**Selection by minimum direct gap among crystals with the wurtzite structure**

The minimum direct gap of 13 crystals with the wurtzite structure is calculated one candidate at a time, with rev-vdW-DF2 in VASP 6.6.1, until one comes within 0.2 eV of 1.1 eV. The candidates and their formation energies, taken from earlier calculations, are as follows.

| candidate | formation energy (eV/atom) |
|---|---|
| SiC | −0.28 |
| GaN | −0.60 |
| CdSe | −0.56 |
| SnC | 0.75 |
| BN | −1.35 |
| GeS | −0.19 |
| SnSe | −0.31 |
| PbO | −1.07 |
| BeS | −1.22 |
| GeSe | −0.09 |
| AlN | −1.60 |
| GeTe | 0.08 |
| SnO | −1.03 |

For crystals with the wurtzite structure, a higher formation energy has in earlier results usually been accompanied by a smaller minimum direct gap. The next candidate was selected accordingly. The first candidate is GaN, with a calculated minimum direct gap of 1.8 eV. The value exceeds the target. The next candidate therefore has a higher formation energy: SiC, at −0.28 eV/atom, which gives 4.0 eV. The result for SiC moved away from the target, contrary to the rule of thumb, so the formation energy does not alone determine the outcome. The search continues. Since the result is too high, GeTe is chosen next for its higher formation energy of 0.08 eV/atom. Its calculated value is 1.0 eV. This crystal is therefore the one sought.